To identify a crystal with an effective hole mass of 2.17 mₑ (tolerance 0.05 mₑ) among 12 crystals that contain nitrogen, PBE calculations were run in CP2K 2026.2 for one candidate at a time. These calculations were performed on structures previously relaxed with LDA.

The band gap of each candidate, known from earlier calculations, is listed below.

| candidate | structure | band gap (eV) |
|---|---|---|
| Sc3In2N5 | Immm | 1.0 |
| Ge2N2O | Cmc2_1 | 2.9 |
| HfSi4GeN8 | R3m | 1.6 |
| Sc5GaN6 | P-62m | 0.8 |
| Al2Ga3InN6 | Cm | 2.0 |
| YSc2In2N5 | R3m | 0.7 |
| LuScAlN3 | Imm2 | 0.3 |
| AlGaInN3 | P2_1 | 1.9 |
| YAlGaN3 | P3m1 | 1.0 |
| Al4GaInN6 | P3m1 | 1.6 |
| HfSi2GeN4O2 | P1 | 3.7 |
| YScGaN3 | P3m1 | 0.8 |

Among crystals that contain nitrogen, earlier results showed that the effective hole mass was mostly larger where the band gap was larger, and candidates were chosen accordingly. For Sc3In2N5, the first crystal calculated, the result was 0.52 mₑ. The result was too low, so a crystal with a larger band gap was chosen next: HfSi2GeN4O2, with a band gap of 3.7 eV. It gave 2.14 mₑ. The target was reached with HfSi2GeN4O2, which gave 2.14 mₑ after two runs in total.